At what biaxial strain in the (010) plane does the in-plane stress of TaCo3Ir3Mo (Amm2) reach -4.25 GPa, within 0.90 GPa? We answer this with PBEsol calculations in VASP. Only a fixed set of settings can be run: -1.5, -0.75, +0.75 and +1.5 %.

The first try is at +0.75 %, and it gives 4.62 GPa.

With the value too high, we look to what we know: more stretching needs more tensile stress. This points to -0.75 %, which gives -4.76 GPa.

Good, that is within the tolerance. No more runs are needed.